# Screening crystals of space group R-3c for a given band gap

Which of 10 crystals of space group R-3c has a band gap of 2.6 eV, within 0.2 eV? The band gap is calculated with SCAN in VASP, one candidate at a time. All crystal structures had first been relaxed with r2SCAN. The table gives the mean atomic mass of every candidate, already known before the search.

```
candidate  mean atomic mass (u)
MnCO3                     22.99
CaCO3                     20.02
MgCO3                     16.86
GaInO3                    46.51
LaAlO3                    42.78
ScBO3                     20.75
GaBO3                     25.71
In2O3                     55.53
Ga2O3                     37.49
LuInO3                    67.56
```

Guide for the search: among crystals of space group R-3c, the mean atomic mass and the band gap have mostly moved in opposite directions in earlier results, a higher mean atomic mass going with a smaller band gap.

Run 1: LuInO3, with a band gap of 1.9 eV. That is below the target. Moved to a lower mean atomic mass with GaInO3, at 46.51 u. Result: 2.1 eV. Result below target. Next candidate LaAlO3, whose mean atomic mass of 42.78 u is lower. It gives 4.4 eV. Search finished after three runs with no match. On the present results and the search rule, the mean atomic mass wanted lies between 42.78 u and 46.51 u. The untried candidates all fall outside that range. Of those calculated, GaInO3 came closest, at 2.1 eV.